The volume per atom of TiN (rock salt) depends on the biaxial strain in the (110) plane. We look for the biaxial strain in the (110) plane at which it equals 9.387 Å³, within 0.020 Å³. All runs use MEAM in LAMMPS. The calculations are limited to the settings -1, 0, +1 and +2 %.

At 0 %, the calculation gives 9.521 Å³. Physics helps here: stretching a crystal usually gives it more volume. The current value is too high. So we move to -1 %. Its result is 9.390 Å³. This lies within the tolerance, so we are done.